### What biaxial strain in the (0001) plane gives MgZn (P6_3/mmc) the in-plane stress we want?

We want the biaxial strain in the (0001) plane at which MgZn (P6_3/mmc) has an in-plane stress of -1.18 GPa, to within 0.20 GPa, and we find it with PBEsol calculations in VASP. Only -2, -1, +1 and +2 % are available as settings for the runs.

The search opens at +1 %, with a result of 1.02 GPa. The value so far is too high. Since more stretching needs more tensile stress, the next setting to try is -2 %, which gives -2.52 GPa. The linear estimate from the last two runs is about -0.9 %. The nearest setting to that is -1 %, and the run there gives -1.09 GPa. That is close enough, and the search ends.